Effective hole mass as the selection criterion among sheets that contain tellurium

Which of 11 sheets that contain tellurium has an effective hole mass of 0.279 mₑ, within 0.030 mₑ? To answer this, GLLB-SC calculations in GPAW 26.7.0 were run for one candidate at a time. All structures were taken from prior relaxations with r2SCAN. Each candidate's band gap, as obtained in earlier calculations, is given in the following table.

```
candidate   band gap (eV)
Al2TeS                2.2
ScGeBiTe4             1.6
Mo2TeSe3              1.8
In4TeSe2S             2.3
Ga4TeSe2S             2.4
Al4TeSe2S             2.8
GaInTe2               2.2
Pt2Te2SeS             1.3
WMoTeSe3              1.9
ZnSnTe2               1.9
Pt4Te4SeS3            1.3
```

The choice of candidates followed a trend seen in earlier results for sheets that contain tellurium: where the band gap was larger, the effective hole mass was mostly smaller.

For GaInTe2, the first candidate, the result was 2.430 mₑ. Too high. A larger band gap was sought, and Al4TeSe2S, at 2.8 eV, gave 0.266 mₑ. With this result inside the tolerance, the crystal was identified and no further candidates were examined. The search used two runs.